### Setting the phonon-limited resistivity at 300 K of ScAs (rock salt) by biaxial strain in the (001) plane

Target: a phonon-limited resistivity at 300 K of 12.4 μΩ cm, within 0.2 μΩ cm, for ScAs (rock salt). Setting varied: biaxial strain in the (001) plane. Method: PBEsol in the unnamed plane-wave code. Calculations are available only at -2.4, -1.2, 0, +1.2 and +2.4 %.

Starting at 0 %, the value is 14.1 μΩ cm.

One run cannot show the direction for a value above the target. A run at -1.2 % is added and gives 13.2 μΩ cm.

The linear estimate from the last two runs is about -2.3 %. The closest setting available is -2.4 %, which gives 12.4 μΩ cm.

That result meets the target of 12.4 μΩ cm within the tolerance. The search stops after three runs.